One candidate at a time, calculations with PBE in Quantum ESPRESSO 7.5 determine the surface energy until one of 13 films that contain magnesium gives 0.75 J/m² within 0.05 J/m².

The following table gives the mean nearest-neighbour distance of each candidate from earlier calculations.

```
candidate       crystal structure    film  mean nearest-neighbour distance (Å)
MgRh(110)               CsCl type  11.0 Å                                 2.67
MgZnO2(10-10)                R-3m   5.3 Å                                 1.93
MgNiF4(100)                  Cmmm  13.2 Å                                 1.98
MgPb3(11-20)                P-6m2   7.0 Å                                 3.16
MgSnO3(0001)                  R-3  19.0 Å                                 2.04
MgTiCu2O4(010)               C2/m   7.6 Å                                 1.87
MgSiN2(100)                Pna2_1   8.0 Å                                 1.77
MgTi2O5(001)                 Cmcm  15.2 Å                                 1.87
CsMgCl3(11-20)           P6_3/mmc   7.4 Å                                 2.69
MgTe(10-10)              wurtzite   8.0 Å                                 2.74
Mg3Zn2O5(110)              I4/mmm   6.4 Å                                 2.12
MgSiO3(100)                  C2/m  20.8 Å                                 1.79
MgHf2IN3(110)              P4/mmm   4.5 Å                                 2.22
```

The search relies on a trend from earlier results for films that contain magnesium: where the mean nearest-neighbour distance is larger, the surface energy is mostly lower. Starting with MgTi2O5(001), the search obtains 1.07 J/m². That is too high, so the next candidate has a larger mean nearest-neighbour distance: Mg3Zn2O5(110), with a mean nearest-neighbour distance of 2.12 Å. It gives 0.75 J/m². This matches the target of 0.75 J/m², and the search ends after two runs.